Which of 12 crystals with the rutile structure has a band gap of 2.41 eV, within 0.20 eV? The band gap is calculated for one candidate at a time with r2SCAN in GPAW. With PBEsol, the crystal structures had been relaxed prior to the calculations reported here. Already available for all candidates is the mean atomic mass, listed here.

| candidate | mean atomic mass (u) |
|---|---|
| TiO2 | 27 |
| ZrO2 | 41 |
| SnF2 | 52 |
| FeF2 | 31 |
| PtO2 | 76 |
| OsSe2 | 116 |
| WO2 | 72 |
| SnS2 | 61 |
| NbO2 | 42 |
| CeO2 | 57 |
| HfO2 | 70 |
| MgF2 | 21 |

Since earlier results for crystals with the rutile structure show a smaller band gap mostly where the mean atomic mass is higher, the candidates are chosen with this in mind.

First comes SnF2, whose band gap comes out as 2.69 eV. With the value above the target, CeO2 is tried next for its higher mean atomic mass of 57 u. The result is 2.43 eV. With this crystal found, the search is complete after two runs.